Search among crystals that contain magnesium for a given band gap

Using HSE06@PBE in GPAW 26.7.0, the band gap is calculated for candidates from 9 crystals that contain magnesium in turn until one lies within 0.200 eV of 5.465 eV. The calculations use geometries relaxed earlier with PBE. For each candidate, the mean atomic mass is available in advance:

```json
[
  {"candidate": "Mg4HfGeO8 (P3m1)", "mean atomic mass (u)": 34.02},
  {"candidate": "MgSnPb3Te2Se3 (Cm)", "mean atomic mass (u)": 125.67},
  {"candidate": "MgZn3O4 (Pmm2)", "mean atomic mass (u)": 35.56},
  {"candidate": "Mg4Te3S (P-4m2)", "mean atomic mass (u)": 64.01},
  {"candidate": "Mg2SeS (R3m)", "mean atomic mass (u)": 39.91},
  {"candidate": "Mg2PCl (R3m)", "mean atomic mass (u)": 28.76},
  {"candidate": "MgS (rock salt)", "mean atomic mass (u)": 28.18},
  {"candidate": "MgSnN2 (I-42d)", "mean atomic mass (u)": 42.76},
  {"candidate": "MgSiN2 (R-3m)", "mean atomic mass (u)": 20.10}
]
```

The candidates are crystals that contain magnesium. For such crystals that contain magnesium, earlier results link a higher mean atomic mass with a smaller band gap in most cases. The choice relies on this link. The first candidate is Mg2PCl, with a band gap of 1.028 eV. The result is too low, so the next candidate has a lower mean atomic mass: MgSiN2, at 20.10 u. It gives 5.553 eV. This crystal meets the target, which ends the search.